**Finding the share of Sr replaced by Ba that gives SrSnO3 (I4/mcm) a target volume per atom**

The target is a volume per atom of 13.87 Å³ for SrSnO3 (I4/mcm), with a tolerance of 0.05 Å³, and the setting to be varied is the share of Sr replaced by Ba. The calculations are done with MACE-MPA-0 in MACE. The calculations are possible at the settings 0, 25, 75 and 100 % and at no others.

The initial run is made at 75 % and gives 14.44 Å³. Because the result is too high and a single run cannot reveal the direction to take, a further calculation follows at 0 %. It gives 13.71 Å³.

A linear estimate from the last two points puts the target at roughly 16 %. The next run is therefore made at 25 %, the nearest available setting, and gives 13.97 Å³. Between the neighbouring settings 0 % and 25 %, the result passes through the target of 13.87 Å³, but neither setting itself lies within the tolerance. A straight line between their results suggests the target would be reached at about 15 %. The closest actual result is that of 25 %, namely 13.97 Å³.